### Tuning the strain normal to the plane of AlBN2 (R3m) by biaxial strain in the (0001) plane

The question is at which biaxial strain in the (0001) plane the strain normal to the plane of AlBN2 (R3m) reaches 0.57 %, within 0.06 %. Calculations with r2SCAN in VASP 6.6.1 answer it. Each run must use one of the settings -2, -1, +1 and +2 %.

Starting at -1 % gives a value of 0.29 %.

It is known that a crystal that is stretched in a plane usually gets thinner across it. The value reached so far is too low. The next run therefore uses -2 %. Its result is 0.57 %.

This lies within the tolerance, and the search ends.